## Determination of the biaxial strain in its plane at which MoS2 (single layer) attains a target work function

The aim is to find the biaxial strain in its plane at which the work function of MoS2 (single layer) equals 6.048 eV to within 0.006 eV. Calculations were performed with r2SCAN in VASP. Atomic positions and cell parameters were taken from earlier relaxations with PBE. Calculations are available only at -2, -1, 0, +1 and +2 %.

The initial calculation at 0 % yields 5.984 eV.

The result lies below the target. A second run at +1 %, needed to establish the direction, gives 6.032 eV.

The value approached the target but did not reach it. The next run, at +2 %, yields 6.048 eV.

With this result inside the tolerance, the search is complete. It required three runs.